We look for the pressure that brings the lattice parameter a of CuGe4Te2Se3 (I4mm) to 3.9473 Å, within 0.0030 Å, using r2SCAN calculations in VASP. Only the settings 0, 1, 2, 3 and 4 GPa are available for calculation.

The first run, at 0 GPa, gives 3.9953 Å. The current value is too high. It is known that pressure usually shortens the lattice parameters, so the search shifts to 2 GPa and finds 3.9607 Å. Fitting a straight line to the last two runs, we expect the target at about 2.8 GPa. The run at 3 GPa, the nearest setting, returns 3.9454 Å. That meets the target of 3.9473 Å within the tolerance, so no further runs are needed.

The table that follows brings the runs together in the order in which we performed them.

```
pressure (GPa),a (Å)
0,3.9953
2,3.9607
3,3.9454
```